Sequential r2SCAN calculations in the unnamed code are used to identify, among 14 crystals that contain calcium, a crystal with an effective hole mass of 0.440 mₑ within 0.070 mₑ.

Previously calculated band gaps for all candidates are as follows.

| candidate | band gap (eV) |
|---|---|
| BaCaHf2O6 (I-42m) | 4.70 |
| CaMgAlAgS4 (I-4) | 2.70 |
| Ca2TaN3 (C2/m) | 1.24 |
| CaHgSO (P6_3mc) | 1.16 |
| CaHfN2 (I4_1/amd) | 0.50 |
| Ca2ZnWO6 (I4/m) | 3.40 |
| SrCaTi2O6 (Amm2) | 2.51 |
| CaAg2O2 (I4_1/amd) | 1.65 |
| Ca2LaTaO6 (C2/m) | 3.94 |
| CaZn5O6 (P3m1) | 1.28 |
| CsCaBr3 (P6_3/mmc) | 4.81 |
| SrCaS2 (P4/mmm) | 2.85 |
| Ca3GeSe4 (Pmmm) | 1.56 |
| Ca2GaAgSe4 (I-42m) | 1.75 |

Candidates are ordered using a trend found earlier for crystals that contain calcium, in which a larger band gap mostly goes with a larger effective hole mass.

The first candidate, BaCaHf2O6, gives an effective hole mass of 1.271 mₑ.

The next candidate, SrCaS2, has a smaller band gap of 2.85 eV, chosen because the last result was too high. Its result is 0.542 mₑ.

A straight line through the last two results places the target at a band gap of about 2.59 eV. The closest remaining candidate is SrCaTi2O6 (2.51 eV), which gives 1.240 mₑ.

For SrCaTi2O6, the deviation from the target increased against expectation. Band gap alone does not determine the outcome. Since the result is too high, the next candidate has a smaller band gap. CaHgSO, with 1.16 eV, gives 0.479 mₑ.

This is the crystal that was sought, and the search ends.